### Which biaxial strain in the (001) plane gives the wanted density for Ge (P4_32_12)

I looked for the biaxial strain in the (001) plane at which Ge (P4_32_12) has a density of 5.69 g/cm³, within 0.01 g/cm³. The runs used r2SCAN in VASP. Keep in mind that the settings are limited to -0.5, 0, +0.5 and +1 %.

First I tried 0 %. The result was 5.78 g/cm³. The value so far is too high. We know that stretching a crystal usually lowers its density. So I tried +0.5 % next. It gives 5.73 g/cm³. From the last two runs, a linear estimate gives roughly +0.90 %. So I ran +1 %, the nearest setting. That gave 5.69 g/cm³. This lies within the tolerance of the target. The search took three runs.